Of 10 crystals that contain gallium, which reaches a density of 4.14 g/cm³ (tolerance 0.07 g/cm³)? Each candidate is calculated in turn with PBE+D3(BJ) in VASP 6.6.1.

The mean atomic mass is already known for each candidate:

```
candidate      structure  mean atomic mass (u)
Sr3GaN3           P6_3/m                    54
LiGaSb2Se5          P3m1                    79
LiGaS2             P-4m2                    35
Al3Ga3As2N4         Amm2                    41
GaInSb2Te2Se4         Cm                   100
Ga4PN3              Pmm2                    44
Al2Ga5InSe8         P3m1                    72
GaAlAs2              R3m                    62
GaInSbAs            P3m1                    95
GaS                  R3m                    51
```

Earlier results for crystals that contain gallium show that a higher mean atomic mass mostly goes with a higher density. This guides the choice of the next candidate.

Run 1: Ga4PN3. Result 4.83 g/cm³.

A lower mean atomic mass should lower the result. Candidate LiGaS2 (35 u) gives 3.13 g/cm³.

Straight-line estimate: mean atomic mass 40 u. Next: Al3Ga3As2N4, at 41 u. Result 4.64 g/cm³.

No crystal found. The results and the search rule place the mean atomic mass of the wanted crystal between 35 u and 41 u. None of the remaining untried candidates lies in that interval. Nearest value: 4.64 g/cm³, for Al3Ga3As2N4.